This search runs through 11 crystals that contain antimony, one calculation at a time, until one has a mean nearest-neighbour distance of 2.03 Å, within 0.04 Å. All calculations use r2SCAN in the unnamed plane-wave code.

To guide the choice, the table below gives the mean atomic mass of each candidate, which is known in advance.

```
candidate           structure  mean atomic mass (u)
B4SbP3                  P-43m                    32
Ga3InSb2As2              Fmm2                    90
NaSb                 P6_3/mmc                    72
In4SbAsP2                  Pm                    90
CaSbO3       cubic perovskite                    42
MgBiSbO6               P4_2nm                    50
AlGa4Sb5                  R3m                    91
InAu12Sb3                Fmm2                   178
K4NbSbO6                   P3                    39
Cd2Ge2Sb3P                 C2                    96
Ga6Sb3AsP2               P31m                    77
```

In earlier results for crystals that contain antimony, the mean atomic mass and the mean nearest-neighbour distance have mostly risen together, so that a higher mean atomic mass meant a larger mean nearest-neighbour distance. The search follows this trend. The calculation for CaSbO3, the first candidate, gives 2.24 Å. Too high, so we move to a lower mean atomic mass. The choice is B4SbP3, whose mean atomic mass is 32 u, and its result is 2.02 Å. With 2.02 Å, B4SbP3 meets the target of 2.03 Å. The search took two runs.